### Finding the biaxial strain in the (0001) plane that gives TiWSiC (R3m) a chosen density

The question: at which biaxial strain in the (0001) plane does the density of TiWSiC (R3m) reach 8.597 g/cm³, within 0.020 g/cm³? Calculations with PBEsol in SIESTA answer it. Only the settings -2.4, -1.2, 0, +1.2 and +2.4 % are open to us.

The first run, at +1.2 %, gives 8.678 g/cm³. At this point the value is too high. A known fact helps here: stretching a crystal usually lowers its density. It points the search toward +2.4 %. The value for +2.4 % is 8.588 g/cm³. That result is close enough to the target of 8.597 g/cm³. The search stops here.